To locate the strain along [0001] under uniaxial stress that brings the volume per atom of MgHgPb3Te5 (R3m) to 32.518 Å³ (tolerance 0.020 Å³), we carried out a series of PET-OMat-S calculations with UPET 0.3.1. Calculations are available only at the following settings: 0, +0.8, +1.6 and +2.4 %.

We began at +2.4 %, which yields 32.740 Å³. It is known that stretching a crystal usually gives it more volume. As the value so far was too high, the search moved to +1.6 %, where the result was 32.628 Å³. A linear estimate from the last two results places the target near +0.81 %. At the closest available setting, +0.8 %, we obtain 32.509 Å³. The tolerance is thus satisfied, and the search terminates after three runs.

All of the calculations discussed in this section are listed below in the order of execution.

| strain (%) | volume per atom (Å³) |
|---|---|
| 2.4 | 32.740 |
| 1.6 | 32.628 |
| 0.8 | 32.509 |